Target: a volume per atom of 15.10 Å³ for InN (wurtzite), within 0.03 Å³. Calculations with PBEsol in VASP search over biaxial strain in the (11-20) plane. Only the settings -3.6, -2.4, -1.2 and 0 % are available for runs.

At 0 %, the result is 15.50 Å³.

So far the result is too high, and stretching a crystal usually gives it more volume. The search therefore moves to -2.4 %: 15.11 Å³.

With 15.11 Å³ at -2.4 %, the target of 15.10 Å³ is met after two runs.